Search over pressure for a target volume per atom of KYSn2O6 (Amm2)

At which pressure does the volume per atom of KYSn2O6 (Amm2) reach 13.69 Å³, within 0.03 Å³? This is determined by calculations with MACE-MPA-0 in MACE 0.3.16. Runs are possible only at the following settings: 0, 2.5, 5 and 7.5 GPa.

Starting at 7.5 GPa, a value of 12.99 Å³ is found. Result so far: too low. It is known that pressure lowers the volume per atom. Accordingly, 2.5 GPa was run next and gave 13.43 Å³. A straight line through the last two runs reaches the target at about -0.5 GPa. The nearest available setting, 0 GPa, gives 13.69 Å³. The result lies within the tolerance of the target, so the search was ended after three runs.